### HfWC2 (R-3m): finding the strain along [1-100] under uniaxial stress that gives a chosen mean nearest-neighbour distance

For HfWC2 (R-3m) I wanted the strain along [1-100] under uniaxial stress at which the mean nearest-neighbour distance reaches 2.2139 Å, within 0.0009 Å. I searched for it with MACE-MPA-0 calculations in MACE. The available settings are -2, -1, 0, +1 and +2 %. No runs are possible between or beyond these values.

I began with a run at 0 % and got 2.2213 Å.
The current value is too high. Stretching a crystal usually moves its atoms apart, so I chose −2 % as the next setting. It gave 2.2062 Å.
Drawing a straight line through the last two results, I expected the target near −1.0 %. The closest setting I could use was −1 %, which gave 2.2136 Å.
Since this lies within the tolerance, no further runs were needed. The search took three runs in total.